The task is to find the biaxial strain in the (001) plane that gives NaLiFe2P2 (P4mm) a volume per atom of 15.028 Å³. The result may differ from the target by 0.010 Å³. Each run uses PET-MAD-S 1.6 in UPET. The available settings are limited to -1, -0.5, 0, +0.5 and +1 %.

The first run is at 0 %. It gives 15.084 Å³. At this point the value is too high. The relevant fact is that stretching a crystal usually gives it more volume. This points to -0.5 % as the next setting. The run gives 15.027 Å³.

This is within the tolerance of the target. The search stops here. An interpolation between the runs puts exactly 15.028 Å³ at about -0.491 %.